The aim is to find the share of As replaced by P at which GaAlAs2 (P-4m2) has a Debye temperature of 380 K (tolerance 5 K). Calculations were run with PET-OMat-S in UPET. The available settings are limited to 0, 25, 50, 75 and 100 %.

The first run, at 0 %, gives 348 K. An undershoot at the very first run, which used the outermost setting, leaves a single direction open. Moving one step in that direction, to 25 %, gives 370 K. Still short of the target, though heading the right way. Continuing to 50 % gives 397 K. The search ends without a match. The target of 380 K lies between the results for 25 % and 50 %, which are neighbours among the available settings, yet both are outside the tolerance. 25 % comes closest with 370 K. Interpolating linearly gives roughly 34 %.